### How the biaxial strain in the (001) plane must be set to reach the wanted density in PtSi (Pnma)

We seek the biaxial strain in the (001) plane at which PtSi (Pnma) has a density of 12.294 g/cm³ (tolerance 0.020 g/cm³). The density is calculated with PET-OMat-S, using UPET 0.3.1. Calculations can only be run at the following settings: -4.5, -3, -1.5 and 0 %.

We start at 0 % and obtain 12.102 g/cm³. So far the result is too low, and stretching a crystal usually lowers its density. This points to -3 %, where we obtain 12.473 g/cm³.

A linear estimate from the last two runs puts the target near -1.6 %. We take the closest setting, -1.5 %, and obtain 12.298 g/cm³. This is within the tolerance of the target, so the search ends here.